Calculations with VASP at the PBEsol level were used to find the biaxial strain in the (0001) plane for which the density of YSi2 (P6/mmm) lies within 0.01 g/cm³ of 4.15 g/cm³. Only a fixed set of settings could be run, namely 0, +1, +2 and +3 %.

At 0 %, the first calculation yielded 4.31 g/cm³.

The last result was too high, and because stretching a crystal usually lowers its density, the following run used +2 %. It returned 4.20 g/cm³.

From a straight line through the previous two runs, I estimated about +2.9 %. The nearest setting available was +3 %, where the value came out as 4.15 g/cm³.

The result meets the target of 4.15 g/cm³ within the tolerance, which ended the search after three runs.